## Finding the biaxial strain in the (0001) plane that gives GaAlP2 (P3m1) a set longitudinal speed of sound

We calculate the longitudinal speed of sound of GaAlP2 (P3m1) with PBEsol in Quantum ESPRESSO at several values of the biaxial strain in the (0001) plane until it equals 6.95 km/s within 0.02 km/s. The calculations can be run at -2, -1, 0, +1 and +2 % and at no other setting.

Start at 0 %, which gives 6.78 km/s. Too low, but which way to go is not yet known. At +1 %: 6.70 km/s. The last two runs, joined by a straight line, point to about -2.1 %. At -2 %, the closest available, the result is 6.94 km/s. The result is close enough to 6.95 km/s, so the search is complete after three runs.